The target was an ionisation energy of 4.876 eV, within 0.200 eV, among 9 films that contain oxygen. Each candidate was calculated separately with HSE06 in the unnamed code. Values of the band gap, taken from earlier calculations, were available for all candidates and are listed below.

```
candidate         crystal structure    film  band gap (eV)
BeO(101)                   P4_2/mnm   9.3 Å            7.2
SrNiO3(10-10)                P6_3mc  18.5 Å            3.2
GaBiO3(001)                    Pcca   9.9 Å            2.9
TaGaO4(001)                    P2/c   9.9 Å            4.6
SrCa4O5(010)                   C2/m   3.4 Å            3.3
Mg4VO5(001)                    I4/m   6.4 Å            1.5
La2MgMnO6(11-20)                R-3   5.5 Å            3.0
Ba2Cu2O3(100)                  C2/m  19.4 Å            3.2
NiWO4(010)                     P2/c  16.9 Å            3.6
```

In earlier results for films that contain oxygen, those with a larger band gap had mostly shown a higher ionisation energy. The candidates were selected on this basis. The first candidate, Mg4VO5(001), gave an ionisation energy of 2.897 eV. A result that low called for a larger band gap. The next candidate, La2MgMnO6(11-20), with a band gap of 3.0 eV, gave 6.867 eV. The value lay above the target. GaBiO3(001), with a smaller band gap of 2.9 eV, was calculated next and gave 5.152 eV. The search ended without a match. From the results so far and the rule that guided the search, the wanted crystal was expected to have a band gap between 1.5 eV and 2.9 eV, but none of the untried candidates fell in that range. The closest result was that of GaBiO3(001), at 5.152 eV.